**Thickness of a film with (111) faces and the ionisation energy of Mg2Si (antifluorite)**

For Mg2Si (antifluorite), which thickness of a film with (111) faces gives an ionisation energy of 3.425 eV within 0.010 eV? Calculations with r2SCAN+rVV10 in VASP decide. The admissible settings are 3.7, 7.3, 11 and 14.6 Å, and no others.

The first run is at 3.7 Å and gives 3.645 eV.

Since the first run already sat at an end of the range and came out too high, every remaining candidate lies on one side of it. Next: 7.3 Å. Result: 3.498 eV.

Right direction, too short. Next run at 14.6 Å: 3.387 eV.

The results at 7.3 Å and 14.6 Å lie on either side of the target. At 11 Å, between the two: 3.425 eV.

This is within the tolerance, and the search ends.